This search varies the biaxial strain in the (001) plane for TiAl (P4/mmm). The target is a minimum optical phonon frequency of 272.42 cm⁻¹, give or take 0.50 cm⁻¹. The calculations use r2SCAN in the unnamed code. The runs are limited to -3, -1.5, 0, +1.5 and +3 %.

First run: at 0 %, the value is 278.92 cm⁻¹. Too high so far. To find the direction, we try -3 %. The result is 272.57 cm⁻¹. The result lies within the tolerance. No further runs are needed.